**The pressure at which Ge4SnTe5 (I4/mmm) reaches a chosen lattice parameter c**

For Ge4SnTe5 (I4/mmm), the lattice parameter c is to be brought to 30.12 Å, within 0.05 Å, by choosing the pressure. Calculations with PBE in VASP 6.6.1 at different settings settle the question. Calculations are available only at 0, 2, 4 and 6 GPa, so the answer has to be chosen from among these settings.

The search opens with a run at 0 GPa, which gives 30.50 Å. As the value we have is too high, we use the fact that pressure usually shortens the lattice parameters to decide where to go next. This points to 4 GPa, for which the calculation gives 29.74 Å. Drawing a straight line through the last two results, we expect the target near 2.0 GPa. We therefore run at 2 GPa, the closest available setting, and obtain 30.09 Å. The result agrees with 30.12 Å to within the tolerance, and no further runs are needed.

For reference, all of these runs are collected in the following table in the order they were made.

```
pressure (GPa)  c (Å)
0               30.50
4               29.74
2               30.09
```